## The density of Ta2O5 (Cmmm) as a function of biaxial strain in the (001) plane

At which biaxial strain in the (001) plane does the density of Ta2O5 (Cmmm) come to 7.709 g/cm³, within 0.010 g/cm³? I answered this with rev-vdW-DF2 calculations in CP2K 2026.2. The available settings are -1, -0.5, 0, +0.5 and +1 %. No runs are possible between or beyond these values.

At 0 %, the first run gave 7.636 g/cm³. At this point the result was too low. It is known that stretching a crystal usually lowers its density, and that told me which side to search on. The next setting was −1 %, with a result of 7.784 g/cm³. A straight line through the last two runs reaches the target at about −0.49 %. The nearest setting available is −0.5 %, and it gave 7.710 g/cm³. Since this lies within the tolerance, no further runs were needed. The search took three runs in total.